# Searching among crystals of space group P6/mmm for a given density

Which of 11 crystals of space group P6/mmm has a density of 6.08 g/cm³, to within 0.20 g/cm³? To answer this, the density is calculated for one candidate at a time, with PBE in the unnamed plane-wave code.

The table below gives the mean atomic mass of each candidate, which is known in advance.

```
candidate,mean atomic mass (u)
In3B2H3,46.1
KSb2O5,45.3
K2F,32.4
Rh2H7,23.7
Ba2Hf2O,129.5
W2SnN3,88.1
K2Sc4Si,40.9
SbTe2O,98.2
CaB2,20.6
Si2F3,22.6
Sn2Bi2S,137.5
```

Earlier results for crystals of space group P6/mmm show that those with a higher mean atomic mass mostly have a higher density. This guides the choice of the next candidate. For the first candidate, Ba2Hf2O, the density comes out at 7.03 g/cm³. As the result lies above the target, the next choice is SbTe2O, with a lower mean atomic mass of 98.2 u. It gives 5.95 g/cm³. This crystal meets the requirement, and the search is complete.